To identify a crystal with a formation energy of -1.59 eV/atom (tolerance 0.10 eV/atom) among 10 crystals that contain potassium, r2SCAN calculations were run in the unnamed plane-wave code for one candidate at a time. Earlier calculations had given the mean nearest-neighbour distance of every candidate. These values are collected in the following table.

| candidate | structure | mean nearest-neighbour distance (Å) |
|---|---|---|
| K2PbO3 | Cmcm | 2.26 |
| K2LaScNb4O12 | I4/mmm | 2.16 |
| K4PdPt | R-3m | 3.28 |
| KBiS2 | Imma | 2.89 |
| K2ZnPbAs2 | P-6m2 | 2.99 |
| RbKW2O6 | Fm-3m | 2.14 |
| KIn2Cl3 | Immm | 3.14 |
| K4ZnP2 | R-3m | 2.83 |
| KScTi2O6 | Fm-3m | 2.08 |
| K2NaSbS4 | I-42m | 2.63 |

The choice was guided by earlier results for crystals that contain potassium, in which a larger mean nearest-neighbour distance mostly went with a higher formation energy.

The first candidate was KBiS2, for which the formation energy came out as -0.80 eV/atom. The value was above the target. A crystal with a smaller mean nearest-neighbour distance, K2NaSbS4 at 2.63 Å, was calculated next and yielded -1.05 eV/atom. Since the value exceeded the target, the next candidate had a smaller mean nearest-neighbour distance. This was K2LaScNb4O12 (2.16 Å), which gave -2.84 eV/atom. The next candidate, K2PbO3, was chosen for its larger mean nearest-neighbour distance of 2.26 Å, because the previous value was too low. It gave -1.36 eV/atom. No further candidate was calculated. Taken together, the results and the search rule indicated mean nearest-neighbour distance between 2.16 Å and 2.26 Å for the wanted crystal, yet no untried candidate had a value there. Of all the results, that of K2PbO3 came closest, with -1.36 eV/atom.